Question: at which share of Al replaced by Sn does the lattice parameter a of Al2Cu (I4/mcm) reach 5.998 Å, within 0.040 Å? Calculations with r2SCAN in the unnamed code answer it. Runs are available only at 0, 25, 50, 75 and 100 %.

Run 1 at 75 % gives 6.477 Å. This is above the target. To find the direction, a second run is made at 50 %. It gives 6.299 Å. The last two runs, joined by a straight line, point to about 8 %. The closest available setting is 0 %, which gives 5.992 Å. This meets the target of 5.998 Å. No further runs.

For reference, the table repeats all runs in the order they were carried out.

| share replaced (%) | a (Å) |
|---|---|
| 75 | 6.477 |
| 50 | 6.299 |
| 0 | 5.992 |